### Crystals that contain zirconium: locating a target net spin moment per atom

Among 8 crystals that contain zirconium, the one sought has a net spin moment per atom of 0.496 μB, allowing 0.010 μB. Its net spin moment per atom is obtained candidate by candidate with r2SCAN in GPAW. Each candidate's density of states near the Fermi level, taken from earlier calculations, is shown in the following table.

| candidate | structure | DOS within 0.2 eV of the Fermi level (states/eV per atom) |
|---|---|---|
| Sr2ZrRuO6 | P4/mmm | 0.200 |
| ZrCo | CsCl type | 0.532 |
| BaSrZrVO6 | F-43m | 0.337 |
| ZrCr2MoN4 | P3m1 | 0.366 |
| Sr2ZrRuO6 | I4/m | 0.279 |
| ZrRuPb2O6 | P4/mmm | 0.232 |
| ZrVN2 | P4/mmm | 0.439 |
| Zr2HfVN4 | Pmm2 | 0.265 |

Earlier results for crystals that contain zirconium show that those with a higher density of states near the Fermi level mostly have a larger net spin moment per atom. This guides the choice among the candidates. A first calculation, for Zr2HfVN4, yields 0.271 μB. The value is below the target. A candidate with a higher density of states near the Fermi level, BaSrZrVO6 at 0.337 states/eV per atom, gives 0.100 μB. Against expectation, the result for BaSrZrVO6 moves away from the target, so density of states near the Fermi level is not the only influence. Since the result falls short of the target, ZrCo follows, its density of states near the Fermi level being higher at 0.532 states/eV per atom. The result is 0.493 μB. Here the crystal that was looked for is found, and no further candidates are needed.